Calculations with PBEsol in CP2K, made for one candidate at a time, are used to identify which of 13 crystals of the WC type has a Fermi velocity of 2.72 ×10⁵ m/s, within 0.20 ×10⁵ m/s.

For each candidate, the volume per atom is known from earlier calculations and is given here.

| candidate | volume per atom (Å³) |
|---|---|
| YNb | 22.715 |
| WS | 14.102 |
| HfGa | 19.001 |
| MoSb | 19.947 |
| NbS | 15.390 |
| ZrHf | 22.250 |
| AlP | 16.690 |
| LuTe | 27.050 |
| MoC | 10.289 |
| SnC | 15.335 |
| NbAs | 17.491 |
| HfMn | 17.415 |
| TaS | 15.039 |

Among crystals of the WC type, a larger volume per atom has mostly gone with a lower Fermi velocity in earlier results. The choice of candidate follows this. First in line is NbAs. Its calculated Fermi velocity is 3.30 ×10⁵ m/s. Too high a result leads to HfGa, a candidate with a larger volume per atom (19.001 Å³). The calculation gives 3.96 ×10⁵ m/s. The result for HfGa moved away from the target, against the rule of thumb, so the volume per atom is not all that determines the outcome. The search continues. Because the last result is too high, ZrHf is chosen next for its larger volume per atom, 22.250 Å³. It yields 3.23 ×10⁵ m/s. Joining the last two results by a straight line gives a volume per atom of roughly 24.520 Å³ for the target. With a volume per atom of 22.715 Å³, YNb is the closest of those left, and its result is 2.91 ×10⁵ m/s. At 2.91 ×10⁵ m/s, the result for YNb lies within the tolerance, completing the search after four runs.